**Effect of pressure on the lattice parameter b of Zr2Ti3N5 (C2/m), with a target value in view**

The aim is to find the pressure at which Zr2Ti3N5 (C2/m) has a lattice parameter b of 3.097 Å, to within 0.001 Å. I use r2SCAN in VASP 6.6.1. Available settings: 0, 1.5, 3 and 4.5 GPa. Calculations at other settings are not possible.

Run one, at 0 GPa: 3.108 Å. Result so far: too high. It is known that pressure usually shortens the lattice parameters, which points to 3 GPa. That run gives 3.097 Å. That is within the tolerance, so the search ends here.